Our target is a bulk modulus of 37.4 GPa, within 7.0 GPa, among 11 crystals of space group Fd-3m. Candidates are calculated one at a time with SevenNet-0 in SevenNet. For reference, the table below lists the mean nearest-neighbour distance of each candidate, taken from earlier calculations.

| candidate | mean nearest-neighbour distance (Å) |
|---|---|
| Hf2Sb2O7 | 2.14 |
| Lu2Hf2O7 | 2.12 |
| Sc2Zr2O7 | 2.13 |
| Os2Sb2O7 | 2.07 |
| Sc2Os2O7 | 2.04 |
| CsSb2Se6 | 2.81 |
| MgMnSe2 | 2.73 |
| TaNbC2 | 2.24 |
| Ti2Sb2O7 | 2.05 |
| CsMo2Se6 | 2.69 |
| Y2Si2O7 | 1.91 |

Among crystals of space group Fd-3m, a larger mean nearest-neighbour distance has mostly gone together with a lower bulk modulus in earlier results. This trend guides which candidate we try next.

First in line is Ti2Sb2O7. Its bulk modulus is 167.0 GPa. The result exceeds the target, which points to a larger mean nearest-neighbour distance. We therefore take MgMnSe2 (2.73 Å) and obtain 62.6 GPa. Being above the target, this calls for a candidate with a larger mean nearest-neighbour distance. CsSb2Se6, at 2.81 Å, gives 36.5 GPa. This meets the target of 37.4 GPa within the tolerance, so the search ends with this crystal.